CrFe4SiB2 (I4/mcm): lattice parameter a against pressure

Target: a lattice parameter a of 5.465 Å for CrFe4SiB2 (I4/mcm), within 0.003 Å. The pressure is varied in PBEsol runs with GPAW. We can run at 0, 2.5, 5 and 10 GPa only.

At 5 GPa, the first run gives 5.491 Å.

Because pressure usually shortens the lattice parameters, a value that is too high points to 10 GPa as the next setting. It gives 5.467 Å.

The target, 5.465 Å, is reached within tolerance, so the search ends here after two runs.